Looking through crystals of space group P-3m1 that contain tin for a crystal with a given formation energy

Among 11 crystals of space group P-3m1 that contain tin, we look for a formation energy of −0.1645 eV/atom, give or take 0.0300 eV/atom. The candidates are calculated one after another using LDA in GPAW.

Earlier work has given us the mean nearest-neighbour distance for all candidates, shown in the following table.

```
candidate  mean nearest-neighbour distance (Å)
CuPtSn2                                 2.6345
Sn3SeS2                                 2.8625
Al2PdSn2                                2.6902
Ba2SnS3                                 3.0302
Cd2SnS3                                 2.7051
AgAuSn2                                 2.7736
GeSn                                    2.5845
Sn3C                                    2.5171
SnPb2S3                                 2.8812
SnPb2Se3                                2.9813
Co2NiSn6                                2.6019
```

Among crystals of space group P-3m1 that contain tin, a larger mean nearest-neighbour distance has mostly gone with a lower formation energy in earlier results, which helps us decide what to try.

The search begins with SnPb2S3, which gives −0.5834 eV/atom. Since the result is below the target, we pick a crystal with a smaller mean nearest-neighbour distance, namely AgAuSn2 (2.7736 Å). It gives −0.1455 eV/atom. This crystal is the one we were looking for, and the search stops here.